Target for this series: a density of 9.529 g/cm³ for InBi (Pmmn), within 0.010 g/cm³, by adjusting the biaxial strain in the (001) plane. Calculations are done with PET-OMAD-S in UPET 0.3.1. It should be recorded that runs were possible at -3, -2, -1 and 0 % and at no other settings.

Starting at 0 %, the calculation yielded 9.296 g/cm³.

The present result is too low, and because stretching a crystal usually lowers its density, the appropriate side of the range is clear. The next run, at -2 %, returned 9.525 g/cm³. The result agrees with the target of 9.529 g/cm³ within the tolerance, so no further runs are needed. The search took two runs.